To identify which of 10 crystals of space group R3m has a minimum optical phonon frequency of 22.1 cm⁻¹, within 5.0 cm⁻¹, candidates are calculated singly with PBEsol in the unnamed code. Previously calculated values of bulk modulus are as follows.

```
candidate,bulk modulus (GPa)
Zn4CdSe2S3,68
ZrTi2NbN4,297
Sc3AlInN5,213
RbKNb2O6,117
Hf2GeSn,98
BaZn2Ni,54
Zn2Cd2TeS3,59
Al4CdAs4S,70
Ca2ClF3,51
MgCd4Te3Se2,44
```

As a guide, earlier data on crystals of space group R3m show that the minimum optical phonon frequency is mostly higher for those whose bulk modulus is higher.

The search starts with Ca2ClF3, which gives 96.5 cm⁻¹. The result is too high. The next candidate, MgCd4Te3Se2, has a lower bulk modulus (44 GPa) and gives 21.5 cm⁻¹. At 21.5 cm⁻¹, the result for MgCd4Te3Se2 meets the target. In total, two runs were made.